To find which of 10 films that contain nitrogen reaches a band gap of 2.5 eV to within 0.1 eV, candidates were calculated in turn using PBE as implemented in the unnamed plane-wave code. The candidates and their mean nearest-neighbour distance, as known from earlier calculations, are set out below.

| candidate | crystal structure | film | mean nearest-neighbour distance (Å) |
|---|---|---|---|
| GaAlN2(11-20) | P3m1 | 4.8 Å | 1.8529 |
| GaIn3N4(010) | Cm | 8.7 Å | 2.0374 |
| ZrHf2Ta3N6(10-10) | P-62m | 9.2 Å | 2.1394 |
| Ti3WCN(010) | Imm2 | 6.4 Å | 2.0461 |
| Ga2AsN(11-20) | R3m | 5.4 Å | 2.0637 |
| ScInN2(11-20) | R-3m | 8.2 Å | 2.1960 |
| GaInN2(11-20) | R3m | 8.5 Å | 1.9773 |
| SiGeN2O(001) | P2_1 | 9.7 Å | 1.7092 |
| YScInN3(100) | Imm2 | 8.4 Å | 2.2148 |
| TiNb4N5(110) | I4/mmm | 4.4 Å | 2.1375 |

In earlier results for films that contain nitrogen, the band gap mostly falls as the mean nearest-neighbour distance rises, and this relation guided which candidate came next.

1. The first candidate is GaInN2(11-20), whose band gap comes out as 0.6 eV.
2. Since the value falls short of the target, the next candidate is SiGeN2O(001), whose mean nearest-neighbour distance is smaller at 1.7092 Å. Its result is 2.5 eV.

This crystal is therefore the one that was sought, and the search ended there.